To locate the pressure at which SnPb2Se3 (I4/mmm) attains a density of 8.092 g/cm³ within 0.050 g/cm³, we performed PBEsol calculations in VASP at several settings. Only the settings 0, 1, 2 and 4 GPa are admissible in the runs, which means that the search proceeds over these values alone.

We begin at 2 GPa, where the calculation yields 7.960 g/cm³.
As the current result is too low and pressure raises the density, the search continues on the side this indicates, with 4 GPa. That run gives 8.205 g/cm³.
The target of 8.092 g/cm³ is bracketed by the results for 2 GPa and 4 GPa, two neighbouring settings, but both remain outside the tolerance. Of the two, 4 GPa comes closest with 8.205 g/cm³. Linear interpolation suggests that the target would be met at about 3.1 GPa.